To find which of 11 crystals of space group P3m1 has a density of 13.265 g/cm³ within 0.400 g/cm³, candidates are calculated one at a time with r2SCAN in GPAW. The candidates and their known mean atomic mass are as follows:

<table>
<tr><th>candidate</th><th>mean atomic mass (u)</th></tr>
<tr><td>Ge2PbC3</td><td>64.75</td></tr>
<tr><td>ZrTaNb2N4</td><td>64.25</td></tr>
<tr><td>AlTlAsP</td><td>84.31</td></tr>
<tr><td>TaWN2</td><td>98.20</td></tr>
<tr><td>Al4Ir2Ru2Mo</td><td>87.83</td></tr>
<tr><td>SiGe2</td><td>57.78</td></tr>
<tr><td>FeNiPt2</td><td>126.17</td></tr>
<tr><td>KLaMgH6</td><td>23.15</td></tr>
<tr><td>Si5Ge3</td><td>44.79</td></tr>
<tr><td>Mg4Te2SeS</td><td>57.93</td></tr>
<tr><td>Nb5MoC3N3</td><td>53.21</td></tr>
</table>

The choice is guided by a trend seen in earlier results for crystals of space group P3m1: those with a higher mean atomic mass mostly show a higher density.

Starting with Al4Ir2Ru2Mo, the density comes out at 8.649 g/cm³. Since the value is too low, the search turns to a higher mean atomic mass, choosing FeNiPt2 (126.17 u). It gives 15.302 g/cm³. Too high, so TaWN2 is tried next, with a lower mean atomic mass of 98.20 u. Its result is 13.161 g/cm³. That matches the target of 13.265 g/cm³, and the search stops with this crystal.